Among 13 zinc interstitials in crystals that contain oxygen, a crystal with a defect formation energy within 0.100 eV of 1.874 eV is sought. Each candidate is calculated in turn with PBEsol, using VASP 6.6.1.

For each candidate, the maximum shift of a host atom from earlier calculations is given in the table.

```
candidate,crystal structure,defect,max. shift of a host atom (Å)
ScZnInO4,R3m,"Zn interstitial, cell of 29 atoms",1.23
MgZn4CdO6,Pmm2,"Zn interstitial, cell of 25 atoms",1.02
ZnBe3SeO3,Pm,"Zn interstitial, cell of 33 atoms",2.19
MgZnGe2O6,R3,"Zn interstitial, cell of 41 atoms",0.39
InGaZnO4,R3m,"Zn interstitial, cell of 29 atoms",0.75
MgZnO2,Cm,"Zn interstitial, cell of 37 atoms",0.89
Mg2Zn2CdO5,R3m,"Zn interstitial, cell of 31 atoms",2.24
HfZn4SiO8,I-4,"Zn interstitial, cell of 29 atoms",1.20
MgZnCd2O4,P3m1,"Zn interstitial, cell of 33 atoms",1.55
MgZn4Cd3O8,P3m1,"Zn interstitial, cell of 33 atoms",1.57
Zn3CdO4,P3m1,"Zn interstitial, cell of 33 atoms",1.25
ZnO,wurtzite,"Zn interstitial, cell of 37 atoms",0.21
MgZn2CdO4,Cm,"Zn interstitial, cell of 33 atoms",1.17
```

Earlier results for zinc interstitials in crystals that contain oxygen show that those with a larger maximum shift of a host atom mostly have a lower defect formation energy. This trend guides the choice of candidates.

The search begins with the Zn interstitial in Mg2Zn2CdO5. Its defect formation energy is 1.589 eV. The result falls short of the target. The next candidate therefore has a smaller maximum shift of a host atom: the Zn interstitial in MgZn4Cd3O8 (1.57 Å), which gives 1.942 eV. This result lies within the tolerance, so this crystal is the one looked for.